For Al4GaSb5 (Cm), the mean nearest-neighbour distance should come to 2.6541 Å, within 0.0030 Å, and the task is to find the biaxial strain in the (100) plane that does this. Calculations are made with PBE in VASP 6.6.1. For reference, the settings that can be run are -2.4, -1.2, 0, +1.2 and +2.4 %. Values in between cannot be computed directly.

At 0 % the result is 2.6959 Å. So far the result is too high. It is known that stretching a crystal usually moves its atoms apart. That points to -2.4 % as the next setting, and it gives 2.6553 Å. This meets the target of 2.6541 Å within the tolerance, which ends the search.